At what pressure does the mean nearest-neighbour distance of Mg2Si (antifluorite) reach 2.7229 Å, within 0.0030 Å? Calculations with PBE in SIESTA 5.4.2 answer this. The settings that can be computed are 0, 1.5, 3 and 4.5 GPa.

The search starts at 0 GPa. The result there is 2.7692 Å. So far the result is too high. Since pressure usually brings the atoms closer together, the search moves to 1.5 GPa. The value there is 2.7468 Å. A straight line through the last two runs reaches the target at about 3.1 GPa. The nearest available setting is 3 GPa. It gives 2.7241 Å. This is within the tolerance of the target. The search ends.